For Al3GaS4 (I-42m), we searched for the pressure at which the density equals 3.165 g/cm³ to within 0.030 g/cm³, using PBEsol as implemented in VASP. Only the settings 0, 2.5, 5 and 7.5 GPa are accessible in these calculations.

The search begins at 0 GPa, with a result of 2.950 g/cm³. Our value is too low. We know that pressure raises the density, so the next setting to try is 5 GPa, and it yields 3.310 g/cm³. A straight line through the last two runs reaches the target at about 3.0 GPa. The nearest available setting is 2.5 GPa, which gives 3.146 g/cm³. This is within the tolerance of the target, and the search ends here.

The table below lists all runs described above, in the order in which they were carried out.

```
pressure (GPa)  density (g/cm³)
0                         2.950
5                         3.310
2.5                       3.146
```